Which of the crystals that contain rubidium has the wanted elastic constant C11

To find which of 8 crystals that contain rubidium had an elastic constant C11 of 646.9 GPa (tolerance 3.0 GPa), I calculated the elastic constant C11 candidate by candidate using VASP with LDA. The table below lists the volume per atom of each candidate, taken from earlier calculations.

```
candidate	volume per atom (Å³)
Rb3ICl2 (P-6m2)	36.20
RbKIBr (R3m)	38.40
RbYTe2 (R-3m)	34.70
Rb2TeCl6 (Fm-3m)	26.84
Rb2Te (antifluorite)	47.27
RbKSn2O3 (R-3m)	20.81
Rb2PdC2 (P-3m1)	24.50
RbC8 (P6/mmm)	12.90
```

I relied on a trend seen in earlier results for crystals that contain rubidium: a larger volume per atom mostly came with a lower elastic constant C11.

The search began with RbKSn2O3, for which I got 89.3 GPa.

That was too low, so I took a crystal with a smaller volume per atom next: RbC8, with a volume per atom of 12.90 Å³. It gave 646.4 GPa.

Since that was close enough to 646.9 GPa, this crystal was the one sought.